**Finding a crystal with a chosen density among crystals that contain rhenium**

We have 9 crystals that contain rhenium and want the one whose density is 9.8 g/cm³, give or take 0.1 g/cm³. Each candidate is calculated separately with LDA in SIESTA. For each candidate the mean atomic mass is already available:

| candidate | mean atomic mass (u) |
|---|---|
| ReMoSeS3 (P3m1) | 76.22 |
| VReMo2S8 (Pmm2) | 57.13 |
| ReWTe4 (Cm) | 146.74 |
| ReWTe2S2 (P-6m2) | 114.89 |
| ReSeS (P-6m2) | 99.08 |
| ReWSn2S8 (P3m1) | 72.00 |
| ReMoSe4 (Cm) | 99.67 |
| ReMo3TeSe2S5 (Pm) | 76.66 |
| ReMoSe3S (P3m1) | 91.86 |

Looking at earlier results for crystals that contain rhenium, the ones with a higher mean atomic mass mostly show a higher density, so the mean atomic mass serves as a guide in the choice. For ReSeS, the first one tried, the density is 9.3 g/cm³. That is too low, so the next candidate should have a higher mean atomic mass: ReWTe2S2, with 114.89 u. It gives 9.6 g/cm³. To bring the value up, the next candidate needs a higher mean atomic mass. That is ReWTe4, with 146.74 u, which gives 9.8 g/cm³. So this crystal is the one, found after three runs.